# Which biaxial strain in the (100) plane yields the wanted in-plane stress in GaNi5P (P4/mmm)

Which biaxial strain in the (100) plane gives GaNi5P (P4/mmm) an in-plane stress of -4.4 GPa? A deviation of up to 0.4 GPa is accepted. The in-plane stress is calculated with PET-OMat-S in UPET. The available settings are -1.6, -0.8, +0.8 and +1.6 %. No others can be computed.

The first setting tried is +0.8 %. It yields 1.9 GPa. Current value: too high. Because more stretching needs more tensile stress, we move to -0.8 %. Result: -2.2 GPa. A linear estimate from the last two points gives about -1.66 %. We run the closest available setting, -1.6 %, and get -4.6 GPa. This is within the tolerance. The search ends.

The runs, in the order they were carried out, are collected here.

| strain (%) | in-plane stress (GPa) |
|---|---|
| 0.8 | 1.9 |
| -0.8 | -2.2 |
| -1.6 | -4.6 |